Search among oxygen-doped crystals for a given substitution energy

The aim is to find which of 14 oxygen-doped crystals has a substitution energy of 1.7 eV, within 0.2 eV. The substitution energy is calculated for one candidate at a time with r2SCAN in VASP.

The change in volume per atom of each candidate is known from earlier calculations and is listed below.

| candidate | crystal structure | defect | change in volume (%) |
|---|---|---|---|
| AlF3 | R-3c | O-doped, cell of 32 atoms | 0.157 |
| ZrTi4N5 | R-3m | O-doped, cell of 40 atoms | 0.225 |
| YC2 | I4/mmm | O-doped, cell of 24 atoms | 0.036 |
| ScInN2 | P2/m | O-doped, cell of 24 atoms | 0.403 |
| HfB2 | P6/mmm | O-doped, cell of 24 atoms | 1.948 |
| Sr6GaN5 | P6_3/mcm | O-doped, cell of 24 atoms | 0.020 |
| MgZrInC | P-6m2 | O-doped, cell of 32 atoms | -1.018 |
| HfTi3N4 | R-3m | O-doped, cell of 32 atoms | 0.191 |
| ZnSnN2 | R3m | O-doped, cell of 28 atoms | 1.093 |
| HfTi2N3 | I4/mmm | O-doped, cell of 30 atoms | 0.167 |
| Si3N4 | P31c | O-doped, cell of 28 atoms | 0.651 |
| Al6P5N | P31m | O-doped, cell of 36 atoms | -2.123 |
| AlGa5As2N4 | P3m1 | O-doped, cell of 36 atoms | 1.060 |
| Si3Sn3N8 | P-6 | O-doped, cell of 28 atoms | 1.178 |

For oxygen-doped crystals, earlier results link a larger change in volume per atom with a higher substitution energy in most cases. Candidates are picked on that basis.

The first candidate is O-doped ZnSnN2, with a substitution energy of -1.7 eV. The value falls short of the target, so the search moves to a larger change in volume per atom. O-doped HfB2, at 1.948 %, gives 1.9 eV. The result matches the target of 1.7 eV within the tolerance, so this crystal is the one sought.